Aim: find the biaxial strain in the (0001) plane at which the band gap of GaInO3 (R-3) reaches 1.563 eV, within 0.009 eV. Calculations with BLYP in SIESTA answer this. The crystal structures were relaxed beforehand with r2SCAN, a different method. The choice of setting is limited to -0.5, 0, +0.5 and +1 %.

The search starts at 0 %. The result is 1.697 eV. Above the target. One point gives no direction. Second run at +0.5 %: 1.636 eV. The last two runs define a straight line. It meets the target near +1.10 %. The closest setting is +1 %, which gives 1.567 eV. The result is close enough to the target. No further run is needed.